Calculations with CHGNet 0.3.0 in the chgnet package determine at which pressure the volume per atom of LiTi8O13 (R-3) reaches 10.886 Å³ within 0.040 Å³. Computations were restricted to 0, 2, 4 and 8 GPa.

At 0 GPa, the first run yields 11.127 Å³.

2 GPa is chosen next because the value is too high and pressure lowers the volume per atom. It gives 10.901 Å³.

This meets the target within tolerance, which ends the search.